## Which of the crystals of the WC type has the wanted formation energy

Which of 8 crystals of the WC type has a formation energy of -0.7997 eV/atom, within 0.0400 eV/atom? The formation energy is calculated for one candidate at a time with r2SCAN+rVV10 in the unnamed code.

The table below lists the volume per atom of each candidate, as known from earlier calculations.

```json
[
  {"candidate": "SnC", "volume per atom (Å³)": 14.3},
  {"candidate": "AlN", "volume per atom (Å³)": 8.8},
  {"candidate": "AuPt", "volume per atom (Å³)": 16.1},
  {"candidate": "AlRh", "volume per atom (Å³)": 13.8},
  {"candidate": "NbN", "volume per atom (Å³)": 10.8},
  {"candidate": "CuRh", "volume per atom (Å³)": 12.8},
  {"candidate": "ZrC", "volume per atom (Å³)": 13.5},
  {"candidate": "CoRh", "volume per atom (Å³)": 12.4}
]
```

For crystals of the WC type, previous results link the two properties. A larger volume per atom usually comes with a higher formation energy. This guides the choice.

1. A first calculation for SnC gives a formation energy of 1.5916 eV/atom.
2. This is too high, so a crystal with a smaller volume per atom comes next. It is AlN, with a volume per atom of 8.8 Å³, and it gives -0.8139 eV/atom.

This value is close enough to the target of -0.7997 eV/atom. The search among the crystals ends here.